Screening crystals of three elements for a given mean nearest-neighbour distance

The task is to find, among 12 crystals of three elements, a crystal whose mean nearest-neighbour distance is 2.627 Å within 0.030 Å. Calculations with MS0 in VASP treat one candidate after another. The table below gives the known mean atomic mass of every candidate.

<table>
<tr><th>candidate</th><th>structure</th><th>mean atomic mass (u)</th></tr>
<tr><td>CaCuAs</td><td>P6_3/mmc</td><td>59.5</td></tr>
<tr><td>LaGaO3</td><td>R-3c</td><td>51.3</td></tr>
<tr><td>Al2CuIr</td><td>Cmme</td><td>77.4</td></tr>
<tr><td>TiSnO4</td><td>I-4m2</td><td>38.4</td></tr>
<tr><td>Ni3PdSi8</td><td>Pm-3m</td><td>42.3</td></tr>
<tr><td>LiNbO3</td><td>P4mm</td><td>29.6</td></tr>
<tr><td>Mg3Cd2O5</td><td>R-3m</td><td>37.8</td></tr>
<tr><td>MgTiO3</td><td>R-3</td><td>24.0</td></tr>
<tr><td>HfTiGe</td><td>P4/nmm</td><td>99.7</td></tr>
<tr><td>CaCuP</td><td>P6_3/mmc</td><td>44.9</td></tr>
<tr><td>Hf2N2O</td><td>I4/mmm</td><td>80.2</td></tr>
<tr><td>CaCuSb</td><td>P6_3/mmc</td><td>75.1</td></tr>
</table>

For crystals of three elements, previous calculations show a trend: the mean atomic mass and the mean nearest-neighbour distance mostly rise together. A higher mean atomic mass therefore suggests a larger mean nearest-neighbour distance. For Hf2N2O, calculated first, the result is 2.011 Å. The last value is too low. A higher mean atomic mass points to HfTiGe, at 99.7 u, which gives 2.644 Å. This crystal is therefore the one sought, and the search ends after two runs.